To find the strain along [001] under uniaxial stress at which Ba2SrTi3O9 (Pm) has a transverse strain of −0.431 % (within 0.080 %), I ran PBEsol calculations in the unnamed plane-wave code. Calculations can only be done at -2.4, -1.2, +1.2 and +2.4 %.

I started at −2.4 %, which gives 0.936 %.

So far the value is too high. The next setting follows from the fact that a crystal that is stretched in one direction usually shrinks across it, which points to +1.2 %. Its result is −0.405 %. The value is acceptably close to −0.431 %, so no further runs are needed.